The question here is what pressure brings the band gap of Al2O3 (R-3c) to 5.91 eV, within 0.01 eV. Runs with PBE in GPAW 26.7.0 are used to find it. The settings covered by the runs are 0, 1.5, 3, 4.5 and 6 GPa. No other settings can be checked with this data.

Starting at 0 GPa, the calculation gives 5.76 eV. The first run used a setting at one end of the available range, and its value came out too low. Only settings on one side of it remain, so the next run uses 1.5 GPa. It gives 5.83 eV.

From a straight line through the last two points, the target lies at about 3.2 GPa. The run at 3 GPa, which is closest to that, gives 5.91 eV. This meets the target of 5.91 eV within the tolerance. The search took three runs in total.

For reference, every run mentioned so far is collected in the following table in the order it was carried out.

| pressure (GPa) | band gap (eV) |
|---|---|
| 0 | 5.76 |
| 1.5 | 5.83 |
| 3 | 5.91 |